**Selecting from crystals that contain lanthanum by band gap**

Target: a band gap of 1.4 eV ± 0.1 eV, sought among 11 crystals that contain lanthanum. Each candidate is a separate PBE+D3(BJ) calculation in CP2K. Structures were taken as relaxed with PBEsol prior to the calculations reported here. The candidates and their previously known mean atomic mass are listed here.

| candidate | structure | mean atomic mass (u) |
|---|---|---|
| Cs3La2LuS6 | C2/m | 86.99 |
| LaGaO3 | cubic perovskite | 51.33 |
| La2AlGaO6 | P4/mmm | 47.05 |
| LaGaIn | P-6m2 | 107.82 |
| La2O3 | P-3m1 | 65.16 |
| LaCu2 | P6/mmm | 88.67 |
| La3In4Ge | I4/mcm | 118.58 |
| La2HC | R-3m | 72.71 |
| LaCu2Sn2 | P4/nmm | 100.68 |
| La2ZnO4 | I4/mmm | 58.17 |
| LaAl2BiO6 | I-42m | 49.78 |

Among crystals that contain lanthanum, a higher mean atomic mass has mostly gone with a smaller band gap in earlier results. The search used this as a guide.

A first calculation for LaGaIn returns 0.0 eV.

The value is below the target, so Cs3La2LuS6 is chosen for its lower mean atomic mass of 86.99 u. Its result is 2.3 eV.

Taking the last two results as points on a straight line places the target at a mean atomic mass near 95.14 u. With 100.68 u, LaCu2Sn2 is the nearest remaining candidate. It gives 0.0 eV.

On a linear estimate the target corresponds to a mean atomic mass of about 92.35 u. Among those left, LaCu2 lies closest with 88.67 u. Its result is 0.0 eV.

The search was closed at this point. Its rule, together with the values found so far, narrows the mean atomic mass of the crystal sought to between 86.99 u and 88.67 u. None of the candidates still untried lies within that range, and the closest result remains Cs3La2LuS6's, at 2.3 eV.